**Tuning the mean nearest-neighbour distance of Fe3Co3Si2 (R3m) by biaxial strain in the (0001) plane**

The question here is which biaxial strain in the (0001) plane gives Fe3Co3Si2 (R3m) a mean nearest-neighbour distance of 2.313 Å, within 0.004 Å, and we settled it with PBEsol calculations in GPAW 26.7.0. The available runs are restricted to -4.5, -3, -1.5 and 0 %, and intermediate settings were not computed.

At 0 %, the starting point, the result is 2.401 Å. The value so far is too high, and since stretching a crystal usually moves its atoms apart, the next run moved to -3 %, which gave 2.343 Å. From a straight line through the two latest points, the target should lie at about -4.6 %. The closest setting, -4.5 %, gives 2.314 Å. With this the target of 2.313 Å is met within the tolerance, and the search is complete.

Taken together, the runs described above are shown in the table below in the sequence in which they were done.

| strain (%) | mean nearest-neighbour distance (Å) |
|---|---|
| 0 | 2.401 |
| -3 | 2.343 |
| -4.5 | 2.314 |